A screen of films with (100) faces that contain oxygen for a given ionisation energy

We search among 12 films with (100) faces that contain oxygen for one with an ionisation energy of 2.99 eV. A difference of 0.20 eV is allowed. Each candidate is calculated in turn with PBEsol in VASP. For each candidate, earlier calculations provide the mean nearest-neighbour distance. The following table collects them.

| candidate | crystal structure | film | mean nearest-neighbour distance (Å) |
|---|---|---|---|
| Li2GeO3(100) | Cmc2_1 | 4.8 Å | 1.79 |
| HfO2(100) | rutile | 7.2 Å | 2.00 |
| Ga2O3(100) | C2/m | 11.9 Å | 1.87 |
| BaSrHf2O6(100) | I-42m | 5.8 Å | 2.09 |
| TiO2(100) | C2/m | 11.7 Å | 1.84 |
| K2HgO2(100) | I4/mmm | 5.8 Å | 2.16 |
| SnO2(100) | P4_2/mnm | 7.2 Å | 2.03 |
| SrLaGaO4(100) | I4mm | 5.8 Å | 2.08 |
| Ca4P2O(100) | I4/mmm | 11.1 Å | 2.49 |
| SnPbOF2(100) | Pmmn | 15.9 Å | 2.24 |
| RbO(100) | Immm | 4.2 Å | 2.07 |
| Ta2O5(100) | Pmmn | 5.8 Å | 1.90 |

The mean nearest-neighbour distance helps us here. In earlier results for films with (100) faces that contain oxygen, crystals with a larger mean nearest-neighbour distance mostly had a lower ionisation energy.

The search begins with Ta2O5(100), which gives 6.11 eV. Too high. We need a larger mean nearest-neighbour distance, so we take K2HgO2(100) (2.16 Å). It gives 3.08 eV. So this is the crystal we were looking for.